## Finding the pressure that gives La2YAl3O9 (Cmmm) the wanted mean nearest-neighbour distance

The task is to find the pressure at which the mean nearest-neighbour distance of La2YAl3O9 (Cmmm) reaches 2.017 Å, within 0.002 Å. We answer this with PET-OMat-S calculations in UPET. Calculations are limited to this set: 0, 3, 6 and 12 GPa.

Our starting point is 0 GPa, with a result of 2.037 Å.
We know that pressure usually brings the atoms closer together. With the current value too high, that points towards 3 GPa, and the run there gives 2.027 Å.
Fitting a straight line to the last two points gives about 6.0 GPa. The closest setting we can use is 6 GPa, with a result of 2.017 Å.
That falls within the tolerance, so the search is finished.